Question: which of 11 crystals that contain bromine has an effective hole mass of 1.207 mₑ, within 0.060 mₑ? Effective hole mass was calculated one candidate at a time with LAK in VASP.

Earlier calculations give the following band gaps for the candidates:

```
candidate            structure  band gap (eV)
CsGeBr3       cubic perovskite          0.985
CsMgBr3               P6_3/mmc          5.086
Cs4GePb3Br12             Im-3m          2.021
Sr2CaAsBr3              P4/mmm          1.913
CsBaBr3                   Pnma          4.899
PbBr2                 P4_2/mnm          3.155
Cs2AgSbBr6               Fm-3m          1.379
K2SnBr6                 P4/mnc          2.166
MgBrF                 P6_3/mmc          4.639
CsSnBr3       cubic perovskite          0.984
CsCaBr3       cubic perovskite          5.188
```

The choice is guided by earlier results for crystals that contain bromine, where a larger band gap mostly came with a larger effective hole mass. The first run, for PbBr2, gives 1.298 mₑ. The result is too high. Cs4GePb3Br12, whose band gap is 2.021 eV and so smaller, gives 0.184 mₑ. That is below target. Next is K2SnBr6, with a larger band gap of 2.166 eV. Result: 1.231 mₑ. This crystal meets the target within the tolerance. Total: three runs.